Which of 11 crystals of three elements has a formation energy of -0.472 eV/atom, within 0.090 eV/atom, is determined by calculating the formation energy for one candidate at a time with SevenNet-0 in SevenNet 0.13.0.

Each candidate is listed below with its known mean atomic mass.

| candidate | structure | mean atomic mass (u) |
|---|---|---|
| CuAsTe2 | P-4m2 | 98 |
| Ag2AuSn3 | P6_3/mmc | 128 |
| ScAu7Pt | Imm2 | 180 |
| CuSbSe2 | R-3m | 86 |
| DyAgO2 | I4_1/amd | 76 |
| CuSO4 | Cmcm | 27 |
| HgSO4 | Pmn2_1 | 49 |
| Mg3Zn2O5 | C2/m | 28 |
| HfSiO4 | Cmmm | 45 |
| Ti4H3F5 | P-43m | 24 |
| ZrNbC2 | R-3m | 52 |

A trend is known from earlier results for crystals of three elements: a higher mean atomic mass mostly goes with a higher formation energy. It is applied here to guide the choice.

The first candidate is CuAsTe2, with a calculated formation energy of -0.018 eV/atom. A lower mean atomic mass is sought because the last value is too high. The candidate DyAgO2 (76 u) is taken and gives -2.209 eV/atom. From a straight line through the two most recent points, a mean atomic mass of about 93 u is expected to meet the target. Among those left, CuSbSe2 (86 u) is nearest, and its result is -0.126 eV/atom. The search is closed without a match. A mean atomic mass between 76 u and 86 u is called for by the results and the search rule, but none of the untried candidates lies in that interval. The nearest value was found for CuSbSe2 (-0.126 eV/atom).